## Worked example: searching lead-doped crystals that contain aluminium for a given substitution energy

Using the unnamed code and r2SCAN, the substitution energy of 12 lead-doped crystals that contain aluminium is calculated candidate by candidate until one reaches 1.73 eV within 0.30 eV. Before starting, we collect the distance to the site's neighbours of each candidate from earlier calculations in a table.

```
candidate,crystal structure,defect,mean distance to neighbours (Å)
Al4Ga2Sb5As,P3m1,"Pb-doped, cell of 48 atoms",2.906
Al2GaInP4,R3m,"Pb-doped, cell of 32 atoms",2.654
Sr2NbAlO6,Fm-3m,"Pb-doped, cell of 40 atoms",2.177
Sc2AlInO6,R3,"Pb-doped, cell of 40 atoms",2.290
AlGaO3,R3c,"Pb-doped, cell of 40 atoms",2.243
Nb2AlC,P6_3/mmc,"Pb-doped, cell of 32 atoms",3.030
Al2In3SbAs4,Cm,"Pb-doped, cell of 30 atoms",2.787
Al5Mo,R-3c,"Pb-doped, cell of 36 atoms",2.882
Ti2Al2Cu2PtIr,P-4m2,"Pb-doped, cell of 32 atoms",2.799
AlGa2N3,P6_3mc,"Pb-doped, cell of 36 atoms",2.262
Al3Rh2Ru,P4/mmm,"Pb-doped, cell of 24 atoms",2.672
TiTaAl2,C2/m,"Pb-doped, cell of 36 atoms",2.924
```

To guide the choice, we use a trend from earlier results for lead-doped crystals that contain aluminium: those with a larger distance to the site's neighbours mostly have a lower substitution energy.

Starting with Pb-doped Sc2AlInO6, the calculation gives a substitution energy of 6.96 eV. Too high, then. Next is Pb-doped Al4Ga2Sb5As, whose distance to the site's neighbours of 2.906 Å is larger, and it yields 1.46 eV. That result matches the target of 1.73 eV, and the search stops after two runs.